This search identifies, among 11 crystals of space group Pm that contain oxygen, a crystal whose density equals 6.314 g/cm³ within 0.100 g/cm³, calculating one candidate at a time (SevenNet-0, SevenNet 0.13.0).

The table gives the known mean atomic mass of every candidate.

| candidate | mean atomic mass (u) |
|---|---|
| ZrTi3O8 | 30.23 |
| ScAl2InCd2O8 | 40.47 |
| HfTiNb2O8 | 45.01 |
| YAuH2O4 | 43.99 |
| GdY3Sc4O12 | 39.79 |
| La3YSc4O12 | 43.87 |
| YIn3O6 | 52.94 |
| YAl2GaO6 | 30.86 |
| Y7InO12 | 46.46 |
| CsNaH2O2 | 31.65 |
| TiTaNb2O8 | 45.22 |

Guided by earlier results, in which crystals of space group Pm that contain oxygen with a higher mean atomic mass mostly show a higher density, the search proceeds accordingly. The first candidate, ScAl2InCd2O8, gives 5.384 g/cm³. The value is too low. TiTaNb2O8, with a higher mean atomic mass (45.22 u), gives 6.322 g/cm³. This crystal meets the target of 6.314 g/cm³, ending the search after two runs.